## Tuning the in-plane stress of HfTiB2 (P2_1/m) by biaxial strain in the (001) plane

HfTiB2 (P2_1/m): vary biaxial strain in the (001) plane until the in-plane stress is -2.4 GPa (tolerance 0.5 GPa). Calculated with LDA using SIESTA 5.4.2. Runs are available only at -1, -0.5, +0.5 and +1 %.

The first calculation, at -1 %, gives -5.0 GPa. Value so far is too low. Since more stretching needs more tensile stress, the next setting is +0.5 %, which gives 2.4 GPa.

A line through the last two results gives about -0.47 %. Nearest setting is -0.5 %, result -2.5 GPa. This is within the tolerance around the target of -2.4 GPa, so the search ends here after three runs.